Task: among 11 point defects in crystals that contain germanium, find one with a change in volume per atom of 0.313 % (tolerance 0.060 %). Method: r2SCAN, in the unnamed code, one candidate per run. The distance to the site's neighbours of each candidate is known from earlier calculations:

| candidate | crystal structure | defect | mean distance to neighbours (Å) |
|---|---|---|---|
| Si2Ge3C | P3m1 | Al-doped, cell of 54 atoms | 2.366 |
| Si3Ge3SnC | Pmm2 | P-doped, cell of 32 atoms | 2.394 |
| Si5Ge6Pb | P3m1 | P-doped, cell of 36 atoms | 2.528 |
| Fe3Ge | Cu3Au type | Ga-doped, cell of 32 atoms | 2.587 |
| Ca3GeO | Pm-3m | As-doped, cell of 40 atoms | 3.352 |
| Si4Ge5Sn | R3m | Al-doped, cell of 40 atoms | 2.447 |
| Ge2Sn3 | Cm | 25% Si | 2.991 |
| NiPdGe2 | P2_1/m | 25% Ga | 2.586 |
| WMoSi2Ge2 | Amm2 | Mn-doped, cell of 36 atoms | 2.622 |
| Ge3SnTe3Se | Pm | Ag-doped, cell of 32 atoms | 3.086 |
| CoPtSiGe | Pmc2_1 | Fe-doped, cell of 32 atoms | 2.553 |

Trend for point defects in crystals that contain germanium from earlier results: larger distance to the site's neighbours, mostly smaller change in volume per atom. The candidates are chosen accordingly.

First, Ag-doped Ge3SnTe3Se. Result: -2.119 %.

Too low. Next candidate, smaller in distance to the site's neighbours: Al-doped Si4Ge5Sn (2.447 Å), with 0.305 %.

This crystal is the one sought, and the search ends.